### Finding the pressure at which NbCo2 (P6_3/mmc) has a desired density of states near the Fermi level

To establish the pressure at which the density of states near the Fermi level of NbCo2 (P6_3/mmc) equaled 1.38 states/eV per atom to within 0.01 states/eV per atom, a series of r2SCAN calculations was run in VASP 6.6.1. Only the settings 0, 5, 10 and 20 GPa were available for the calculations.

We started at 0 GPa and obtained 1.42 states/eV per atom. With the first result too high at an end of the available range, all remaining candidates lay on a single side. 10 GPa was tried next and gave 1.35 states/eV per atom. A linear estimate from the last two runs placed the target near 5.7 GPa. The run at 5 GPa, the closest available setting, yielded 1.38 states/eV per atom. With this value within the tolerance, the search ended.

For reference, the complete set of runs is tabulated below in the order of execution.

| pressure (GPa) | DOS within 0.4 eV of the Fermi level (states/eV per atom) |
|---|---|
| 0 | 1.42 |
| 10 | 1.35 |
| 5 | 1.38 |